# Selecting from crystals of space group P2/m by net spin moment per atom

Our target is a net spin moment per atom of 1.30 μB, with a tolerance of 0.06 μB, somewhere among 10 crystals of space group P2/m. We calculate the candidates one by one with LAK in VASP 6.6.1. The crystal structures were relaxed beforehand with PBEsol, a different method from the one used for these values. The table below lists the density of states near the Fermi level of every candidate, as known from earlier calculations.

| candidate | DOS within 0.2 eV of the Fermi level (states/eV per atom) |
|---|---|
| MnCoAs4 | 0.323 |
| CoNi2Pt | 0.539 |
| FeNi2Pt | 0.600 |
| MnCrB8 | 0.090 |
| MnWB8 | 0.098 |
| CoNiRu2 | 0.807 |
| Fe4Ni5Pt | 0.547 |
| MnFe3Ni4 | 0.516 |
| MnReS4 | 0.266 |
| CoNi2Cu | 0.660 |

To choose the next candidate, the workflow relies on earlier results for crystals of space group P2/m: in these, a higher density of states near the Fermi level mostly comes with a larger net spin moment per atom.

First up is MnReS4, with a result of 0.16 μB. The result is below the target. We move to a crystal with a higher density of states near the Fermi level, CoNi2Cu at 0.660 states/eV per atom, and obtain 0.82 μB. The target lies above this result, so the search continues with CoNiRu2, which has a higher density of states near the Fermi level of 0.807 states/eV per atom. It yields 1.34 μB. This is the crystal the search was looking for.